Finding the strain along [110] under uniaxial stress at which Cs3ZnCl5 (I4/mcm) reaches a target transverse strain

Target: a transverse strain of -0.66 % for Cs3ZnCl5 (I4/mcm), within 0.07 %. Setting to vary: strain along [110] under uniaxial stress. Each value is calculated with PBEsol in VASP 6.6.1. Only -3, -1.5, +1.5 and +3 % can be used as settings.

First run: -3 %. Result: 0.78 %. The value so far is too high. Since a crystal that is stretched in one direction usually shrinks across it, the next setting is +1.5 %. It gives -0.34 %.

A straight line through the last two runs reaches the target at about +2.8 %. The nearest available setting is +3 %. It gives -0.67 %. That is close enough to -0.66 %. We stop here.